**Tuning the density of Ga3AlN4 (P3m1) through the strain along [0001] under uniaxial stress**

At which strain along [0001] under uniaxial stress does the density of Ga3AlN4 (P3m1) reach 5.43 g/cm³, within 0.01 g/cm³? We answer this with a series of PBEsol+D3 calculations in SIESTA. Because the runs could be performed only at -1.6, -0.8, 0, +0.8 and +1.6 %, the search for the wanted value is restricted to these settings.

At 0 %, the initial run gives 5.45 g/cm³. The value so far was too high. Because stretching a crystal usually lowers its density, the next run used +0.8 %, which gave 5.43 g/cm³. This lies within the tolerance, so the search ends here.